## Reaching a chosen density in Si7SnC8 (Cm) by adjusting the pressure

This work finds, by r2SCAN calculations with VASP 6.6.1, the pressure for which the density of Si7SnC8 (Cm) equals 3.945 g/cm³ to within 0.008 g/cm³. The accessible settings are limited to 0, 3, 6 and 9 GPa.

We start at 0 GPa and obtain 3.892 g/cm³. Physical reasoning sets the next step: pressure raises the density. As the value is too low, the search continues at 3 GPa and obtains 3.946 g/cm³.

This value is within the tolerance, and the search stops here after two runs. Exactly 3.945 g/cm³ corresponds, by interpolation, to roughly 2.94 GPa.